Here is the search for a transverse speed of sound of 2.922 km/s, within 0.050 km/s, among 13 crystals that contain hafnium. The transverse speed of sound was calculated for one candidate at a time, with SevenNet-l3i5 in SevenNet 0.13.0.

For guidance, the table below gives the known mean atomic mass of each candidate.

```
candidate,structure,mean atomic mass (u)
HfPbO2F2,R3m,75.95
Hf4CrN5,I4/m,83.60
LiHf2BiO6,R3,66.89
HfTa2Ge6,C222,108.46
CaHf2PbO6,P4/mmm,70.03
KLaHf2O6,P4/mmm,63.10
HfSi2SnO8,P-1,40.11
HfTiCO,R3m,63.59
Hf8Al4CN3,P-3m1,99.37
BaCaHf2O6,Pmm2,63.04
HfTiTa4Nb2C8,P-1,77.00
Zr2HfCrN4,R3m,58.62
Ca2Hf4ZnSnO12,Immm,58.51
```

Earlier results for crystals that contain hafnium show that those with a higher mean atomic mass mostly have a lower transverse speed of sound, and I used that to guide the choice. I started with LiHf2BiO6, which came out at 2.497 km/s. The value falls short, which calls for a lower mean atomic mass. Ca2Hf4ZnSnO12, with 58.51 u, gave 3.294 km/s. A linear estimate from the last two points suggests a mean atomic mass of roughly 62.42 u. The closest remaining candidate is BaCaHf2O6 at 63.04 u, which gave 3.229 km/s. Being above the target, this pointed towards a higher mean atomic mass, so I took HfTiCO next, with a mean atomic mass of 63.59 u, and got 2.957 km/s. So this is the crystal in question, and the search ended after four runs.